The question here is which pressure brings the lattice parameter b of Si2GeO6 (C222) to 9.0124 Å within 0.0200 Å, and we address it with PBE in VASP 6.6.1. Because the runs could be performed only at 0, 2, 4, 6 and 8 GPa, the search for the wanted value is restricted to these settings.

The search opens with a run at 0 GPa, which gives 9.1041 Å.

The value so far was too high. Because pressure usually shortens the lattice parameters, the next run used 2 GPa, which gave 9.0250 Å.

The result falls within the tolerance, which ends the search after two runs.